### Crystals that contain nitrogen: screening by Debye temperature

Which of 15 crystals that contain nitrogen has a Debye temperature of 538.8 K, within 10.0 K? Candidates are calculated one at a time with SevenNet-l3i5 in SevenNet.

For guidance, the table gives the known mean atomic mass of every candidate.

\begin{tabular}{lrr}
\hline
candidate & structure & mean atomic mass (u) \\
\hline
Sc2AlInN4 & Cmmm & 35.97 \\
Nb7CrN8 & P-3m1 & 50.90 \\
MgSiN2 & P3m1 & 20.10 \\
YSc2In2N5 & Cmcm & 47.85 \\
Ta3VCN3 & P3m1 & 80.98 \\
VWN & R3m & 82.93 \\
Al2Ga3InN6 & P31m & 38.50 \\
Sc2GaN3 & P-3m1 & 33.61 \\
Zr4HfN5 & R-3m & 61.34 \\
HfTi3CN3 & P4mm & 47.02 \\
Sc3AlN4 & C2/m & 27.23 \\
TiNb2CN2 & P3m1 & 45.62 \\
TmN & rock salt & 91.47 \\
Ta3Nb4VN8 & Cm & 67.34 \\
W3PN2 & P-62c & 101.75 \\
\hline
\end{tabular}

Previous data on crystals that contain nitrogen link a higher mean atomic mass to a lower Debye temperature in most cases, and that steers which candidate comes next. The search starts with Sc2AlInN4, whose Debye temperature comes out at 692.9 K. Above target, so the next pick is Ta3Nb4VN8, whose mean atomic mass, 67.34 u, is higher. Result: 596.0 K. The linear estimate from the last two results is a mean atomic mass of about 85.86 u. Of the crystals left, VWN, at 82.93 u, is nearest, and it gives 270.8 K. Too low. Next is Ta3VCN3, which has a lower mean atomic mass (80.98 u), giving 510.9 K. Search closed without a result. The target was 538.8 K, and from the completed runs and the search rule the mean atomic mass needed falls between 67.34 u and 80.98 u. For the candidates still untried, every mean atomic mass lies outside that range. Ta3VCN3's result of 510.9 K came closest.